Finding the thickness of a film with (001) faces at which VW2Si6 (Immm) reaches a set density of states near the Fermi level

Goal: a density of states near the Fermi level of 0.94 states/eV per atom for VW2Si6 (Immm), within 0.02 states/eV per atom, by adjusting the thickness of a film with (001) faces. All runs use PBEsol in GPAW. Only the following settings can be used for a run: 4.8, 9.5, 14.3 and 19 Å.

The run at 14.3 Å comes first and gives 0.48 states/eV per atom.

Too low so far. I need a second point to see the direction, and the run at 4.8 Å gives 0.93 states/eV per atom.

That is within the tolerance, so the search stops here.